Which pressure brings Ru (hcp) to the wanted volume per atom

To find the pressure at which the volume per atom of Ru (hcp) comes to 13.42 Å³ (within 0.02 Å³), I did a series of PBE calculations with Quantum ESPRESSO 7.5. Runs are possible at 0, 2, 4, 6 and 8 GPa and at no setting in between.

The first run, at 0 GPa, gave 13.75 Å³.
With the current value too high, and given that pressure lowers the volume per atom, the sensible next step was 4 GPa. It produced 13.58 Å³.
From a linear estimate through the last two runs, the target should be at about 7.8 GPa. At 8 GPa, the nearest available setting, the result was 13.42 Å³.
That was close enough, so the search ended after three runs.